### Reaching a chosen lattice parameter a in Zn2GeSnO6 (R3) by adjusting the pressure

We determine the pressure at which the lattice parameter a of Zn2GeSnO6 (R3) reaches 5.0925 Å within 0.0050 Å, using PET-MAD-S 1.6 calculations in UPET 0.3.1. We considered exclusively the values 0, 4, 8, 12 and 16 GPa.

Starting from 0 GPa, the result is 5.1470 Å. The value so far is too high. Since pressure usually shortens the lattice parameters, the next run uses 8 GPa and gives 5.0938 Å. This lies within the tolerance of the target, so the search ends after two runs.